10 point defects in crystals that contain iridium are candidates. Target defect formation energy: 1.10 eV, within 0.20 eV. Each is calculated in turn with PET-OMAD-S in UPET 0.3.1. Earlier calculations give the maximum shift of a host atom of each candidate:

| candidate | crystal structure | defect | max. shift of a host atom (Å) |
|---|---|---|---|
| Cu7Ir | P4/mmm | Ir vacancy, cell of 31 atoms | 0.1 |
| Zr2Ir | I4/mcm | Ir vacancy, cell of 23 atoms | 0.0 |
| LaIr3Ge2 | P6/mmm | La vacancy, cell of 35 atoms | 0.3 |
| Nb3Ir | Pm-3n | C interstitial, cell of 33 atoms | 0.4 |
| Al6Pt3Ir | P3m1 | Pt vacancy (site 2 of 3), cell of 29 atoms | 0.1 |
| LiGa2Ir | I4/mmm | Li vacancy, +1.5% biaxial strain in the (001) plane, cell of 31 atoms | 0.1 |
| Sr3Ir2O7 | Ccce | Sr vacancy (8-fold site), cell of 47 atoms | 0.4 |
| PtIrW2 | Pmm2 | Pt-on-W antisite (site 2 of 2), cell of 32 atoms | 0.0 |
| TiIr2RuO8 | Cmm2 | Ti-on-Ir antisite (site 2 of 2), cell of 24 atoms | 0.1 |
| CaIr2 | cubic Laves | Ir-on-Ca antisite, cell of 24 atoms | 0.2 |

Among point defects in crystals that contain iridium, a larger maximum shift of a host atom has mostly gone with a higher defect formation energy in earlier results. The choice follows this. Start with the Pt vacancy in Al6Pt3Ir. Its defect formation energy is 3.00 eV. To bring the result down, the Ir vacancy in Zr2Ir was tried, having a smaller maximum shift of a host atom of 0.0 Å. It gives 1.03 eV. This is the crystal sought, found after two runs.